Searching crystals that contain copper for a target density

The aim is to find, among 10 crystals that contain copper, one with a density of 6.993 g/cm³ (tolerance 0.300 g/cm³). Each candidate is calculated in turn with PBEsol in VASP.

Each candidate with its known mean atomic mass:

| candidate | mean atomic mass (u) |
|---|---|
| Al2CuIr (P4/mmm) | 77 |
| Sc3AlCu2 (P4/mmm) | 48 |
| Cu2Ag (P4/nmm) | 78 |
| In3Cu5O4 (Pm) | 61 |
| GaCuW2O8 (P2) | 52 |
| CoNi2Cu2Pt (P3m1) | 83 |
| GaCu2AgTe4 (I-42m) | 102 |
| Mg2CuO3 (P-3m1) | 27 |
| Co3Cu3W2 (Amm2) | 92 |
| CuTeCN (R3m) | 54 |

Among crystals that contain copper, a higher mean atomic mass has mostly gone with a higher density in earlier results. The choice follows this. For CuTeCN, the first candidate, the result is 3.950 g/cm³. Too low. Next is Al2CuIr, with the higher mean atomic mass of 77 u, giving 9.778 g/cm³. A linear estimate from the last two results points to a mean atomic mass near 66 u, so we take In3Cu5O4 (61 u), the nearest remaining, and get 6.596 g/cm³. After three runs, the search stops without a find. Going by the results and the search rule, the mean atomic mass should be between 61 u and 77 u, and none of the remaining candidates has a value in that range. The closest was In3Cu5O4, with 6.596 g/cm³.